Using MS2 in VASP, we calculate the lattice parameter a of 8 crystals of space group P4mm that contain oxygen one by one until a value of 4.078 Å, within 0.010 Å, is found. The table below gives the known mean atomic mass for every candidate.

```
candidate  mean atomic mass (u)
BaZr2PbO6                 62.30
BaTiO3                    46.64
TiGeO3                    33.70
MgZrO3                    32.71
HfPbO3                    86.74
SnPbO3                    74.78
MgTiO3                    24.03
PbTiO3                    60.61
```

Earlier results for crystals of space group P4mm that contain oxygen show that those with a higher mean atomic mass mostly have a larger lattice parameter a. This guides the choice of candidates.

For PbTiO3, the first candidate, the lattice parameter a comes out as 3.913 Å. Being below the target, the result calls for a higher mean atomic mass. The next candidate, HfPbO3 at 86.74 u, gives 4.085 Å. With a result matching 4.078 Å, this crystal is the one sought, identified after two runs.